From a set of 11 crystals of two elements, a crystal with a maximum zone-centre phonon frequency without LO shift of 414.8 cm⁻¹ is sought, with a tolerance of 10.0 cm⁻¹. The maximum zone-centre phonon frequency without LO shift is computed for one candidate at a time using SevenNet-l3i5 in SevenNet. The table below lists the previously calculated mean nearest-neighbour distance for each of the candidates.

```
candidate          mean nearest-neighbour distance (Å)
MoN (zinc blende)                                 2.02
TaNb (CsCl type)                                  2.88
NiPd (Pmmn)                                       2.52
CdSe (wurtzite)                                   2.69
Nb2S5 (C2/m)                                      2.34
ZnP4 (P2_1/c)                                     2.26
Si3Sn (P-4m2)                                     2.45
Ni2Cu3 (C2/m)                                     2.50
SmO (rock salt)                                   2.48
TiO2 (I4_1/amd)                                   1.95
CeS (rock salt)                                   2.84
```

Earlier results for crystals of two elements show that those with a larger mean nearest-neighbour distance mostly have a lower maximum zone-centre phonon frequency without LO shift. This relation is used to guide the choice of candidates. For NiPd, the first crystal considered, the calculation gives 257.3 cm⁻¹. Being below the target, this result points to a crystal with a smaller mean nearest-neighbour distance. ZnP4, whose mean nearest-neighbour distance is 2.26 Å, gives 412.5 cm⁻¹. With this result the search is complete after two runs. The crystal matches 414.8 cm⁻¹ within the tolerance.